### Searching crystals of space group P-6m2 for a wanted elastic constant C12

Here is the question. Which of these 10 crystals of space group P-6m2 has an elastic constant C12 of 125 GPa, within 7 GPa? We calculate the elastic constant C12 one candidate at a time, with SevenNet-l3i5 in SevenNet. We start from what earlier calculations give us. That is the volume per atom of every candidate, listed below.

| candidate | volume per atom (Å³) |
|---|---|
| TaNbPC | 16.86 |
| Co2AuSn | 17.06 |
| Ca3TiBi2C | 25.89 |
| AgAu2Sb | 20.25 |
| Mg2Zn2AgAu | 17.93 |
| GaRu6Sn | 14.83 |
| Sc6BiSb | 23.28 |
| Zr3Ta2C5 | 12.93 |
| ZnAlCu12Bi2 | 14.44 |
| TaNb2CN2 | 11.28 |

Earlier results give us a hint for crystals of space group P-6m2. Those with a larger volume per atom mostly have a lower elastic constant C12. We let this guide the choice.

The first candidate is AgAu2Sb. Its elastic constant C12 comes out at 86 GPa.

The value is below the target. Next comes a crystal with a smaller volume per atom: Mg2Zn2AgAu, at 17.93 Å³. Its result is 94 GPa.

The result is too low, so the next volume per atom should be smaller. TaNbPC has 16.86 Å³. It gives 316 GPa.

Fit a line through the two latest results. It suggests a volume per atom of roughly 17.78 Å³. Among the rest, Co2AuSn is closest with 17.06 Å³. That gives 135 GPa.

Here is where the search ends. The results so far, together with the rule we searched by, put the wanted crystal at a volume per atom between 17.06 Å³ and 17.93 Å³. None of the untried candidates falls in that window. The closest we got was Co2AuSn, at 135 GPa. That took four runs in total.